### Searching crystals that contain silicon for a target mean nearest-neighbour distance

Among 11 crystals that contain silicon, one with a mean nearest-neighbour distance of 1.8937 Å, within 0.0100 Å, was searched for by calculating candidates one by one with HISS+SOC in the unnamed plane-wave code. Each candidate's mean atomic mass, known in advance, appears in the table below.

```
candidate,mean atomic mass (u)
TiNiSi2 (Pmn2_1),41
HfTi2NiSi4 (Pm),56
SiSn3O8 (Cmmm),43
HfNiSi2 (Pmn2_1),73
ZrHfTi2Si4 (Pm),60
AuSi (NiAs type),113
Zr4Si3Ge5 (Cm),68
NiPtSi2 (Pmn2_1),77
HfTi2MoSi4 (Pm),60
W4Si3Ge5 (Imm2),99
HfTi2WSi4 (Pm),71
```

In earlier results for crystals that contain silicon, those with a higher mean atomic mass were mostly found to have a larger mean nearest-neighbour distance, and the candidates were selected accordingly.

With NiPtSi2 as the first candidate, the mean nearest-neighbour distance is 2.3272 Å.

With the value above the target, we turned to SiSn3O8, whose mean atomic mass is lower at 43 u, giving 1.8904 Å.

Accordingly, this is the crystal being sought, found after two runs.